**Volume per atom of CsVMo2O8 (P-3m1) as a function of pressure**

The aim is to find the pressure at which the volume per atom of CsVMo2O8 (P-3m1) reaches 17.096 Å³, within 0.100 Å³. This is determined with PBEsol calculations in Quantum ESPRESSO. Runs are available at 0, 2, 4 and 8 GPa and at no intermediate or further settings.

At 0 GPa, the first calculation gives 18.290 Å³. The result so far is too high. Since pressure lowers the volume per atom, the next run used 2 GPa, which gave 17.161 Å³. This is sufficiently close to the target of 17.096 Å³, so the search ends after two runs.